Picking a candidate from films with (0001) faces that contain magnesium with a given surface energy

We have 11 films with (0001) faces that contain magnesium and want the one whose surface energy is 0.66 J/m², give or take 0.02 J/m². Each candidate is calculated separately with PBE in VASP. From earlier calculations we already know the mean nearest-neighbour distance of each candidate:

| candidate | crystal structure | film | mean nearest-neighbour distance (Å) |
|---|---|---|---|
| LiMg2(0001) | P6_3/mmc | 7.6 Å | 3.103 |
| MgCd3(0001) | P6_3/mmc | 7.6 Å | 3.146 |
| Mg(0001) | R-3m | 13.1 Å | 3.184 |
| CaMg2Sb2(0001) | P-3m1 | 7.6 Å | 2.885 |
| Mg3Cd(0001) | P6_3/mmc | 10.2 Å | 3.138 |
| MgSnO3(0001) | R-3 | 9.5 Å | 2.009 |
| CaMg2Bi2(0001) | P-3m1 | 22.8 Å | 2.998 |
| Mg3Au(0001) | P6_3/mmc | 8.5 Å | 2.785 |
| MgSiO3(0001) | R-3 | 18.3 Å | 1.826 |
| MgO(0001) | P6_3/mmc | 10.6 Å | 2.031 |
| MgAl2(0001) | CdI2 type | 14.3 Å | 2.939 |

Among films with (0001) faces that contain magnesium, a larger mean nearest-neighbour distance has mostly gone together with a lower surface energy in earlier results, and we can use that to pick candidates.

First up is MgCd3(0001), with a surface energy of 0.41 J/m². We are below the target, so I chose Mg3Au(0001), which has a smaller mean nearest-neighbour distance (2.785 Å). The calculation gives 0.84 J/m². Drawing a straight line through the last two points, the target sits near a mean nearest-neighbour distance of 2.936 Å. The closest remaining crystal is MgAl2(0001), at 2.939 Å, which gives 0.93 J/m². That goes against the rule of thumb: MgAl2(0001) is further from the target, so the mean nearest-neighbour distance alone doesn't decide it. To bring the value down, the next candidate needs a larger mean nearest-neighbour distance. That is Mg3Cd(0001), with 3.138 Å, which gives 0.55 J/m². A straight line through the last two results puts the target at a mean nearest-neighbour distance of about 3.080 Å. Of the remaining candidates, LiMg2(0001) comes nearest (3.103 Å), and it gives 0.67 J/m². So this crystal is the one, found after five runs.